### Screening crystals that contain sulfur for a target transverse speed of sound

Which of 13 crystals that contain sulfur has a transverse speed of sound of 2.85 km/s, within 0.10 km/s? The transverse speed of sound is calculated for one candidate at a time with PBEsol in Quantum ESPRESSO 7.5.

For all candidates, the mean atomic mass is available in advance, as follows.

| candidate | structure | mean atomic mass (u) |
|---|---|---|
| SrHfS3 | cubic perovskite | 72.46 |
| Pb2SeS | C2/m | 131.36 |
| Mg2HgS3 | P3m1 | 57.56 |
| Zn3BeS4 | P3m1 | 41.67 |
| Al4SeC2S | I-4 | 30.37 |
| CaMgS2 | P4/mmm | 32.13 |
| Zn4Te2SeS | P3m1 | 78.47 |
| CdHgS2 | P3m1 | 94.28 |
| GaCuS2 | I-42d | 49.35 |
| TlCu2S2 | I4/mmm | 79.12 |
| In3Te2S | P-3m1 | 105.29 |
| Cd3SnS4 | P4/mmm | 73.02 |
| Ca4S3O | Pm-3m | 34.06 |

For crystals that contain sulfur, previous results indicate that the transverse speed of sound is mostly lower where the mean atomic mass is higher. The choice of candidates is guided accordingly. The first result, for TlCu2S2, is 1.73 km/s. Since the value falls short of the target, the next candidate has a lower mean atomic mass. This is Zn3BeS4 (41.67 u), which yields 3.12 km/s. A linear estimate places the target at a mean atomic mass of about 48.94 u. The closest remaining choice, GaCuS2 with 49.35 u, returns 2.91 km/s. With this result inside the tolerance, the crystal is identified and the search stops.